Sought: the strain along [010] under uniaxial stress at which the volume per atom of Co2CuRu3 (Pm) reaches 12.581 Å³, within 0.008 Å³. This is answered by calculations with PBE in VASP. No settings other than -3, -2, -1 and 0 % are available for runs.

The first run is made at -3 %. Result: 12.480 Å³.

The value so far is too low. Since stretching a crystal usually gives it more volume, -1 % was run next. It gave 12.581 Å³.

The target of 12.581 Å³ is met within the tolerance. The search is complete after two runs.